This search looks for a crystal with an effective electron mass of 0.7 mₑ, within 0.1 mₑ, among 8 crystals of space group P2/m. The effective electron mass is calculated with mBJ in VASP, one candidate at a time. The crystal structures were relaxed beforehand with r2SCAN.

Earlier calculations give the minimum direct gap for every candidate. They are listed below.

| candidate | minimum direct gap (eV) |
|---|---|
| YScIn2N4 | 3.02 |
| Cd4SiGeO8 | 2.72 |
| MgZn4CdO6 | 2.83 |
| Ca4SnPbO8 | 3.28 |
| LuScIn2N4 | 2.98 |
| ZrHf3O8 | 4.90 |
| Mg7ZnO8 | 5.75 |
| Cd4SiSnO8 | 2.62 |

In earlier results for crystals of space group P2/m, the minimum direct gap and the effective electron mass mostly rise together. Candidates with a larger minimum direct gap are therefore expected to have a larger effective electron mass. This guides the choice.

1. The search starts with LuScIn2N4. The result is 0.4 mₑ.
2. The value falls short of the target. A crystal with a larger minimum direct gap is chosen next: Ca4SnPbO8, at 3.28 eV. It gives 0.7 mₑ.

This crystal is the one that was looked for. The search ends here.